**A search of crystals of space group Cmmm for a given Debye temperature**

This experiment searches 12 crystals of space group Cmmm for a Debye temperature of 370.8 K, allowing 10.0 K either way. Each candidate is calculated separately with PET-OMat-S, using UPET.

The volume per atom of each candidate is known from earlier calculations and is listed in the table below.

| candidate | volume per atom (Å³) |
|---|---|
| ZrCr3N4 | 9.811 |
| TaV4FeO12 | 10.696 |
| Cu2PbO3 | 14.039 |
| MoSiGe | 14.441 |
| FeCoPd2 | 13.557 |
| AlRe2B2 | 10.762 |
| Ni3Ag2Ru5 | 13.643 |
| Al3Rh5 | 13.848 |
| FeCoPt2 | 13.755 |
| YIn3N4 | 13.484 |
| MnNi2Pt3Ru2 | 13.629 |
| FeCoNi2 | 11.023 |

A guide for the search comes from earlier results for crystals of space group Cmmm. Within this group, a larger volume per atom mostly goes with a lower Debye temperature.

Candidate 1 is FeCoPt2, giving 339.0 K.

The value is too low, so the search turns to a smaller volume per atom: FeCoPd2, at 13.557 Å³, gives 380.5 K.

The result matches the target of 370.8 K within the tolerance, and this crystal is the one sought. The search ends after two runs.